# Crystals that contain samarium screened by density

Starting from 10 crystals that contain samarium, candidates were calculated one by one with r2SCAN in VASP 6.6.1 to find one with a density of 5.9 g/cm³, within 0.1 g/cm³. Known values of mean atomic mass for the candidates are listed below.

| candidate | structure | mean atomic mass (u) |
|---|---|---|
| Sm3InN | Pm-3m | 116 |
| Sm2TeO2 | I4/mmm | 92 |
| SmGa3Pd | I-4m2 | 93 |
| SmGa3Ag | I-4m2 | 93 |
| SmGa3Au | I-4m2 | 111 |
| SmCd | CsCl type | 131 |
| SmGa3Pt | I-4m2 | 111 |
| SmH2 | fluorite | 51 |
| SmGa3Cu | I-4m2 | 85 |
| LiSmHg2 | Heusler | 140 |

Earlier results for crystals that contain samarium showed that those with a higher mean atomic mass mostly had a higher density. This guided the choice of candidates.

1. SmCd was taken as the first candidate. Its density was 7.5 g/cm³.
2. The result was above the target, and the next candidate was chosen with a lower mean atomic mass. This was SmGa3Pd (93 u), which gave 8.0 g/cm³.
3. For SmGa3Pd, the value moved the wrong way despite the rule of thumb, which showed that the mean atomic mass was not the only factor. The search was continued. To bring the value down, a lower mean atomic mass was needed. SmGa3Cu, with a mean atomic mass of 85 u, came next and gave 7.6 g/cm³.
4. A straight line through the last two results put the target at a mean atomic mass of about 51 u. Of the crystals left, SmH2 came nearest (51 u), and it gave 5.9 g/cm³.

The value was within the tolerance, so this crystal was taken as the result of the search.